This search looks for the biaxial strain in the (0001) plane that brings the volume per atom of AlIn6As2P5 (R3m) to 26.40 Å³. A deviation of up to 0.07 Å³ is accepted. All runs use GFN1-xTB in tblite. Only the settings -1.5, 0, +1.5 and +3 % were available for the runs.

The first run, at 0 %, gives 25.92 Å³.

The value obtained so far is too low. Since stretching a crystal usually gives it more volume, the search moves to +3 %. This run gives 26.85 Å³.

A straight line through the last two runs reaches the target at about +1.5 %. The nearest available setting is +1.5 %. It gives 26.38 Å³.

The result is within the tolerance. No further runs are needed.

All runs are collected in the following table. They appear in the order in which they were carried out.

| strain (%) | volume per atom (Å³) |
|---|---|
| 0 | 25.92 |
| 3 | 26.85 |
| 1.5 | 26.38 |